Setting the density of BiSbTe3 (P3m1) by pressure

We need the pressure that brings the density of BiSbTe3 (P3m1) to 7.415 g/cm³, within 0.010 g/cm³. Runs are made with PBEsol+D3 in SIESTA 5.4.2. We can run at 0, 0.5, 1 and 2 GPa and at no other setting.

Run 1 at 0 GPa gives 7.334 g/cm³.

The value so far is too low. Since pressure raises the density, the next setting is 0.5 GPa. It gives 7.410 g/cm³.

This falls within the tolerance, and the search is done.